Here the question is at what biaxial strain in the (001) plane the maximum zone-centre phonon frequency without LO shift of SiGeSn2O8 (P2/m) comes to 845.1 cm⁻¹ within 0.5 cm⁻¹, and it is answered by PBEsol calculations run in VASP. Runs are restricted to -3, -2, -1 and 0 %.

A value of 837.4 cm⁻¹ is obtained in the first run, at 0 %. The first run was made at one end of the available range, and its result was too low. Only settings on one side of it therefore remain, and the next run uses -1 %, which gives 841.6 cm⁻¹.

A straight line through the last two runs reaches the target at about -1.8 %. The nearest available setting is -2 %, which gives 845.1 cm⁻¹. With this value inside the tolerance, the search is complete.

In the table that follows, each run mentioned above appears in the order in which it was performed.

<table>
<tr><th>strain (%)</th><th>max. phonon at Γ, no LO shift (cm⁻¹)</th></tr>
<tr><td>0</td><td>837.4</td></tr>
<tr><td>-1</td><td>841.6</td></tr>
<tr><td>-2</td><td>845.1</td></tr>
</table>